Searching crystals that contain indium for a chosen minimum direct gap

The question was which of 11 crystals that contain indium had a minimum direct gap of 3.9 eV, within 0.1 eV. We calculated the minimum direct gap one candidate at a time, with HSE06 in VASP. All the crystal structures had been relaxed beforehand with r2SCAN, and those were the structures the calculations used. The table below gave the mean atomic mass of each candidate, known before the search started.

```
candidate,mean atomic mass (u)
ZnInSbTe (R3m),107.39
In3AsP2 (I-4m2),80.22
AlInO3 (C2/m),37.96
AlGa2In2P5 (R3m),55.09
In4BiP3 (P-43m),95.15
Al3InP4 (Amm2),39.96
In2CuAgTe2Se2 (C2),101.77
AlIn2As2P (I-4m2),72.91
In5BN6 (P3m1),55.75
InAuS2 (I-42d),93.98
GaInAu2S4 (I-42m),88.34
```

Earlier results for crystals that contain indium showed that those with a higher mean atomic mass mostly had a smaller minimum direct gap. We used that to guide the choice.

Our first calculation was for In2CuAgTe2Se2 and gave a minimum direct gap of 0.8 eV. Since the result was below the target, we moved to a lower mean atomic mass and took AlInO3 (37.96 u), which gave 3.9 eV. That result met the target, and we were done after two runs.